### Search for a target bulk modulus among crystals that contain cerium

The search seeks, among 15 crystals that contain cerium, one with a bulk modulus of 77 GPa to within 3 GPa, calculating each candidate in turn with PET-OMat-S in UPET. Earlier calculations give the following mean nearest-neighbour distances for the candidates.

| candidate | structure | mean nearest-neighbour distance (Å) |
|---|---|---|
| Ce4Cu2AuPd | Pmmm | 2.955 |
| Ce4CdCu2Au | Pmmm | 2.947 |
| LaCeAl2Sn2 | P-6m2 | 2.884 |
| CeCo2GeSn | I4mm | 2.529 |
| CeMgBiSb | P4/nmm | 3.137 |
| CeGa2Co2 | I4/mmm | 2.528 |
| CeCoRu | Imma | 2.675 |
| CeAl3NiPd | P6_3/mmc | 2.673 |
| LaCeAl2Si2 | Imm2 | 2.700 |
| CeS | rock salt | 2.847 |
| CeYZn2Cu2P4 | Pm | 2.483 |
| CeSn3 | Cu3Au type | 3.339 |
| LaCeCu4 | F-43m | 2.817 |
| CeCrRu | Imma | 2.604 |
| CeCo3Ag2 | P6/mmm | 2.667 |

Among crystals that contain cerium, a larger mean nearest-neighbour distance has mostly gone with a lower bulk modulus in earlier results. The choice of candidates follows this rule.

The first candidate, CeMgBiSb, gives a bulk modulus of 48 GPa.

To raise the result, CeS, with a smaller mean nearest-neighbour distance of 2.847 Å, is calculated next: 73 GPa.

From the last two results, a linear estimate gives a mean nearest-neighbour distance of about 2.801 Å. The closest candidate left is LaCeCu4 (2.817 Å), which gives 75 GPa.

It is thus the crystal sought, found after three runs.